### Which of the crystals that contain indium has the wanted volume per atom

Which of 14 crystals that contain indium has a volume per atom of 14.3 Å³, within 0.4 Å³? The volume per atom is calculated for one candidate at a time with optB88-vdW in CP2K.

Each candidate's mean atomic mass is already available, as listed here.

| candidate | mean atomic mass (u) |
|---|---|
| Al5In2As6P (Cm) | 60.4 |
| GaInSeS (R3m) | 73.9 |
| In2AsP (P-4m2) | 83.9 |
| In5CuSe8 (F-43m) | 90.7 |
| InAuTe2 (I-42d) | 141.7 |
| TaInAs2Cl2 (Pm) | 86.1 |
| In4BiSb3 (P-43m) | 129.2 |
| LiIn2BiSeS (Imm2) | 92.8 |
| GaIn3Se4 (Pm) | 91.3 |
| InAgTcCl6 (R3) | 59.2 |
| Al3GaIn2As6 (Cm) | 69.2 |
| In2O3 (R3m) | 55.5 |
| InS (R3m) | 73.4 |
| AlIn2Sb2P (I-4m2) | 88.5 |

Among crystals that contain indium, a higher mean atomic mass has mostly gone with a larger volume per atom in earlier results, and the search uses this.

The calculation for GaInSeS, the first candidate, gives 26.4 Å³.

Too high. The next candidate should have a lower mean atomic mass, so we take In2O3 (55.5 u). Its result is 14.0 Å³.

With a value this close to the target of 14.3 Å³, this crystal is the answer, found after two runs.